The task was to find which of 8 crystals of three elements has a maximum zone-centre phonon frequency without LO shift of 327.0 cm⁻¹, within 10.0 cm⁻¹. The maximum zone-centre phonon frequency without LO shift was calculated for one candidate at a time with PET-OMAD-S in UPET 0.3.1.

Previously calculated bulk moduli of the candidates are listed below.

| candidate | bulk modulus (GPa) |
|---|---|
| ScCo2Si2 (I4/mmm) | 162 |
| HfTaSi4 (F222) | 156 |
| ZnCd2S3 (P3m1) | 64 |
| Ti2NbN2 (R3m) | 219 |
| Nb5MoN6 (Amm2) | 302 |
| ZrW3O8 (P2/m) | 258 |
| TiNb2Ru3 (P4/mmm) | 230 |
| HfNiSn (half-Heusler) | 123 |

Earlier results for crystals of three elements showed that those with a higher bulk modulus mostly had a higher maximum zone-centre phonon frequency without LO shift. This trend was used to choose the next candidate.

1. The search started with ZrW3O8, which gave 725.4 cm⁻¹.
2. With the result too high, the search moved to a lower bulk modulus: ZnCd2S3 (64 GPa), which gave 323.4 cm⁻¹.

This crystal matched the requirement, and the search ended after two runs.